For Ge2Sn2Te3Se (Pm), the biaxial strain in the (001) plane is sought at which the density equals 6.028 g/cm³ to within 0.007 g/cm³. Each run uses rev-vdW-DF2 in Quantum ESPRESSO. The available settings are limited to -0.5, 0, +0.5 and +1 %.

At +0.5 %, the first run yields 5.976 g/cm³. It is known that stretching a crystal usually lowers its density. With the value so far too low, the search moves to -0.5 %, which yields 6.077 g/cm³.

From a linear estimate through the last two points, the target lies at about -0.01 %. The run at the nearest available setting, 0 %, gives 6.026 g/cm³. The result lies within the tolerance, so the search stops here.